This section looks for the pressure that gives CuAgCl2 (R3m) a minimum direct gap of 0.350 eV, allowing a tolerance of 0.010 eV. The calculations were carried out with PBE in VASP. Only a fixed set of settings was available for the calculations, namely 0, 1.5, 3 and 6 GPa, so the answer has to be one of these.

I started at 0 GPa, which gives 0.322 eV.

The first run used the setting at one end of the available range, and the value it gave was too low. This meant that only the settings on one side of it were left to try, so the next run used 3 GPa, which gave 0.402 eV.

A linear estimate based on the last two runs gives about 1.0 GPa. The nearest available setting is 1.5 GPa, and there the result is 0.356 eV.

Since this is within the tolerance, the search stopped at this point, having taken three runs.